The target is a transverse speed of sound of 2.20 km/s, within 0.05 km/s. The candidates are 8 crystals of space group P6_3/mcm. Each run uses MACE-MPA-0 in MACE on one candidate.

For every candidate, the mean atomic mass is already known. It is given in the table below.

| candidate | mean atomic mass (u) |
|---|---|
| Hf3V2Al3 | 90 |
| Y2Si3O9 | 29 |
| Li2CS3 | 20 |
| Zr3Mo2Si3 | 69 |
| Zr5Bi3P | 124 |
| Zr5Bi3As | 129 |
| Zr5Bi3Sb | 134 |
| Ta3SnTe6 | 143 |

Within crystals of space group P6_3/mcm, the transverse speed of sound is mostly lower where the mean atomic mass is higher. This rule from earlier results directs the search.

1. The search starts with Li2CS3. The result is 3.20 km/s.
2. Too high a value calls for a higher mean atomic mass. The next candidate is Hf3V2Al3, at 90 u. The result is 2.21 km/s.

This value is close enough to the target. No further crystal is checked.